### Tuning the volume per atom of Ta2O5 (Pmmn) by strain along [010] under uniaxial stress

Calculations with PBE, performed in VASP, are used to determine the strain along [010] under uniaxial stress at which Ta2O5 (Pmmn) attains a volume per atom of 14.09 Å³, within 0.01 Å³. No settings other than -1.5, -0.75, 0, +0.75 and +1.5 % are accessible to calculation.

The initial run is made at 0 % and gives 14.17 Å³. At this stage the result was too high. It is known that stretching a crystal usually gives it more volume. Accordingly, the search moved to -1.5 %, where the calculated value was 14.10 Å³. As this is within the tolerance of the target value, no further runs were made. The search required two runs.